The aim here is to find which of 11 crystals that contain arsenic has a volume per atom of 15.95 Å³ within 0.70 Å³, calculating the volume per atom with PBE in VASP 6.6.1 for one candidate at a time.

Each candidate's mean atomic mass, available before the search, appears in the table below.

```
candidate    structure  mean atomic mass (u)
Sr2Co4Sb3As       Amm2                    85
Ge2As2Te4S          Cm                    93
In3SbAs2            Cm                   103
Ni12AsP2            Pm                    56
HoNiAs2         P4/nmm                    93
Hf2AlAsTe2       P-4m2                   119
LiZr2AsO6       P4/mmm                    36
Li2PbAsN        P4/mmm                    62
In4Sb3As            Cm                   112
Ga4CdAs4Se         R3m                    77
Al2Ga2AsPN2         P2                    41
```

For crystals that contain arsenic, previous results indicate that the volume per atom is mostly larger when the mean atomic mass is higher, and the search made use of this. The search begins with Ni12AsP2, which gives a volume per atom of 11.45 Å³. The value is too low, which points to a crystal with a higher mean atomic mass, and Ga4CdAs4Se, whose mean atomic mass is 77 u, yields 24.82 Å³. From a straight line through the last two results, the target should lie at a mean atomic mass of about 63 u. Among the remaining crystals, Li2PbAsN, at 62 u, is closest and gives 16.43 Å³. This crystal meets the target within the tolerance and ends the search.